Finding the strain along [100] under uniaxial stress that gives HfTi3Si2Ge2 (Pm) a chosen density

The question here is at which strain along [100] under uniaxial stress the density of HfTi3Si2Ge2 (Pm) reaches 6.896 g/cm³, within 0.006 g/cm³. I answered it with r2SCAN calculations in VASP 6.6.1. Results can be computed for -3.6, -2.4, -1.2 and 0 %, but not for any other setting.

The first calculation is at -3.6 %. The result is 6.933 g/cm³. So far the result is too high. Since stretching a crystal usually lowers its density, the next setting should be -2.4 %. The run with -2.4 % gives 6.894 g/cm³. The target of 6.896 g/cm³ is met within the tolerance. The search took two runs.